Runs with r2SCAN in the unnamed code are used to find the biaxial strain in the (11-20) plane at which MgB2 (P6/mmm) reaches an electron mean free path at 300 K of 21.5 nm. A deviation of up to 0.2 nm is accepted. Calculations are available only at -2.4, -1.6, -0.8 and 0 %.

Run 1 is at 0 % and gives 18.5 nm. The first run used an extreme setting. Its value was too low. Only settings on one side remain. The next run uses -1.6 %. It gives 20.5 nm.

The last two runs define a straight line. It meets the target at about -2.40 %. The next run is at -2.4 %, the nearest available setting, and gives 21.5 nm. The result matches the target of 21.5 nm within the tolerance. No further run is needed.